# A search among crystals that contain sodium for a chosen band gap

I searched 10 crystals that contain sodium for a band gap of 4.8 eV, allowing 0.2 eV. The calculations were made with HSE06 in VASP 6.6.1, one candidate after another. All structures had first been relaxed with r2SCAN, and the calculations were made on those. Each candidate's mean atomic mass, known in advance, is given below:

```json
[
  {"candidate": "NaInS2 (I-42d)", "mean atomic mass (u)": 50.48},
  {"candidate": "NaBrO3 (R3m)", "mean atomic mass (u)": 30.18},
  {"candidate": "KNaNb2O6 (R3m)", "mean atomic mass (u)": 34.39},
  {"candidate": "K3NaTe2O6 (P-3)", "mean atomic mass (u)": 40.96},
  {"candidate": "NaMnBi (P4/nmm)", "mean atomic mass (u)": 95.64},
  {"candidate": "Na3Bi (P6_3/mmc)", "mean atomic mass (u)": 69.49},
  {"candidate": "NaLaTi2O6 (Fm-3m)", "mean atomic mass (u)": 35.36},
  {"candidate": "NaLi2Sb (Heusler)", "mean atomic mass (u)": 39.66},
  {"candidate": "NaBiSe2 (P4/mmm)", "mean atomic mass (u)": 97.48},
  {"candidate": "NaHf2BiO6 (R3)", "mean atomic mass (u)": 68.49}
]
```

To choose the next candidate, I relied on earlier results for crystals that contain sodium: those with a higher mean atomic mass mostly show a smaller band gap.

For NaBiSe2, the first candidate, the result was 0.0 eV. To bring the value up, the next crystal needed a lower mean atomic mass. I took KNaNb2O6, with 34.39 u, and the result was 3.7 eV. That is too low, so I took a crystal with a lower mean atomic mass next: NaBrO3, with a mean atomic mass of 30.18 u. It gave 4.9 eV. That result identifies the crystal I was looking for, and no further candidates were examined.